So, for La (bcc), we're looking for the pressure where the mean nearest-neighbour distance comes out at 3.5193 Å, within 0.0080 Å. Each run is an r2SCAN calculation in GPAW 26.7.0. Before guessing, remember that the setting can only be 0, 1, 2 and 4 GPa, because those are the runs we are able to do.

The first run, at 1 GPa, gives 3.6413 Å.

Here is the reasoning. The value is too high, and pressure usually brings the atoms closer together. Following that, we pick 4 GPa and get 3.5233 Å. Here the result is inside the tolerance, and the search is done after two runs.